The aim is to find which of 11 films with (010) faces has an electron affinity of 3.127 eV, within 0.070 eV. The electron affinity is calculated with revPBE in SIESTA, one candidate at a time. All structures had first been relaxed using PBEsol, and these calculations start from the relaxed geometries.

Earlier calculations give the band gap of each candidate, as listed in the following table.

| candidate | crystal structure | film | band gap (eV) |
|---|---|---|---|
| Li2TiO3(010) | C2/c | 12.8 Å | 1.94 |
| Si4GeC3(010) | Cm | 8.0 Å | 0.57 |
| Na2LiN3O6(010) | Imm2 | 15.4 Å | 2.18 |
| HfTiO4(010) | P2_12_12 | 7.6 Å | 2.66 |
| Si3Ge(010) | Cc | 6.7 Å, H-capped | 0.65 |
| La2MgTiO6(010) | P2_1/c | 11.1 Å | 2.95 |
| Y3AlO6(010) | Cm | 5.2 Å | 3.04 |
| Ca2CuO3(010) | Immm | 7.6 Å | 0.58 |
| Pb5Te3Se2(010) | C2/m | 6.3 Å | 1.15 |
| AlGaInAs3(010) | Cm | 6.2 Å | 0.39 |
| CsPbI3(010) | Pnma | 7.1 Å | 2.58 |

In earlier results for films with (010) faces, those with a larger band gap mostly had a smaller electron affinity. The search relies on this trend when choosing candidates.

The search begins with Li2TiO3(010), and the calculation gives 4.213 eV. Because the last result is too high, the search moves to a crystal with a larger band gap, namely La2MgTiO6(010) (2.95 eV). The result is 2.548 eV. A straight line through the last two results places the target at a band gap of about 2.60 eV. Of the remaining candidates, CsPbI3(010) comes nearest, with 2.58 eV, and it gives 3.089 eV. Since this result is within the tolerance of the target value, the search among the candidates is complete.